# Controlling the uniaxial stress of NiO (R-3m) with the strain along [0001] under uniaxial stress

We want to find the strain along [0001] under uniaxial stress at which the uniaxial stress of NiO (R-3m) reaches 2.345 GPa, within 0.200 GPa. To answer this, we run PBEsol calculations in VASP 6.6.1. For this question, results are available only for -1.6, -0.8, +0.8 and +1.6 %.

We start with −0.8 % and obtain −1.172 GPa.

The result is too low. Physics helps with the next choice here: more stretching needs more tensile stress. Following this, we move to +1.6 %, which gives 2.397 GPa. With this, the target of 2.345 GPa is met within the tolerance, and we stop.